This search looks for the biaxial strain in the (001) plane that gives Ga7Sb3P4 (Cm) an in-plane stress of -0.793 GPa, allowing 0.200 GPa. All runs are done in VASP with PBE. The settings at which a run can be performed are -1.5, -0.75, +0.75 and +1.5 %, and no intermediate values are available.

The first run, at +1.5 %, gives 1.680 GPa. +0.75 % is chosen next because the value so far is too high and more stretching needs more tensile stress. It gives 0.864 GPa. Fitting a straight line to the last two results puts the target near -0.77 %. The run is made at -0.75 %, the nearest available setting, and gives -0.907 GPa. The result matches -0.793 GPa within the tolerance. The search ends here.